This search looks for the biaxial strain in the (001) plane at which the minimum direct gap of Al4GaP5 (I-4m2) equals 1.605 eV, with a tolerance of 0.004 eV. The calculations are done with AM05 in SIESTA. Results can be obtained at -1, -0.5, 0, +0.5 and +1 %, but not at intermediate settings.

The search begins at +1 %, which gives 1.465 eV. A value too low at the extreme setting leaves settings on one side only. Of these, +0.5 % comes next. Its result is 1.524 eV. A linear estimate from the last two results puts the target near −0.19 %. The closest setting available, 0 %, gives 1.581 eV. The last step went the right way but not far enough. The next run, at −0.5 %, gives 1.593 eV. The last two runs, joined by a straight line, meet the target near −1.00 %. Of the available settings, −1 % is closest. It gives 1.603 eV. This meets the tolerance. The search is complete.